**Choosing from crystals that contain yttrium on the basis of mean nearest-neighbour distance**

The task is to find, among 9 crystals that contain yttrium, one with a mean nearest-neighbour distance of 3.01 Å to within 0.03 Å. Candidates are calculated one by one with r2SCAN+rVV10 in the unnamed plane-wave code. The mean atomic mass of each candidate is already known and is listed below.

| candidate | mean atomic mass (u) |
|---|---|
| Y2Bi2SbCl (P3m1) | 125 |
| Y2Ga8Co (P4/mmm) | 72 |
| YSc2N3 (P-3m1) | 37 |
| YScInN3 (I4mm) | 48 |
| Y2Bi2NCl (P3m1) | 108 |
| Y2Bi2PCl (P3m1) | 110 |
| Y2Ge2Te5 (P-3m1) | 107 |
| Y2Bi2AsCl (P3m1) | 118 |
| YGa3GeTe7 (P3m1) | 105 |

For crystals that contain yttrium, earlier calculations indicate that the mean nearest-neighbour distance is mostly larger where the mean atomic mass is higher. The selection of candidates follows this trend.

1. For YGa3GeTe7, the first candidate, the mean nearest-neighbour distance comes out at 2.83 Å.
2. With the result below the target, Y2Bi2AsCl follows, having a mean atomic mass of 118 u, which is higher. Its result is 2.96 Å.
3. A linear estimate from the last two results places the target near a mean atomic mass of 123 u. The closest remaining candidate is Y2Bi2SbCl, at 125 u, which yields 3.03 Å.

As the value meets the target of 3.01 Å within the tolerance, the search ends with this crystal.